Calculations with VASP at the PBE+D3(BJ) level are employed to determine the pressure at which the volume per atom of HfSnSe2S2 (Pm) equals 22.5 Å³ within 0.1 Å³. It should be kept in mind that the available settings are limited to 0, 1, 2, 3 and 4 GPa.

The opening run is made at 3 GPa and returns 22.1 Å³. The result so far was too low, and since pressure lowers the volume per atom, the next run used 2 GPa, which gave 22.5 Å³. Since this meets the target of 22.5 Å³ within the tolerance, the search ended here, having required two runs in all.